Here the question is which of 8 crystals of space group P-6m2 that contain sulfur reaches a formation energy of -1.772 eV/atom within 0.060 eV/atom, answered by calculating one candidate at a time with PBE in SIESTA. The volume per atom of each candidate, known from earlier calculations, is listed in the following table.

```
candidate,volume per atom (Å³)
Na2Be3S4,20.223
La2Se2S,35.200
Y2MgS4,28.305
Rb2HfCdS4,32.121
Y2Se2S,29.991
Na6CS,22.018
Ti4TeS3,16.576
Li6CS,12.651
```

Among crystals of space group P-6m2 that contain sulfur, a larger volume per atom has mostly gone with a lower formation energy in earlier results, and the choice of candidates follows this trend.

Calculation starts with Li6CS, which gives -0.310 eV/atom.

Too high. A crystal with a larger volume per atom is chosen, Y2MgS4 (28.305 Å³), and gives -1.806 eV/atom.

This crystal is therefore the one sought, and the search ends here.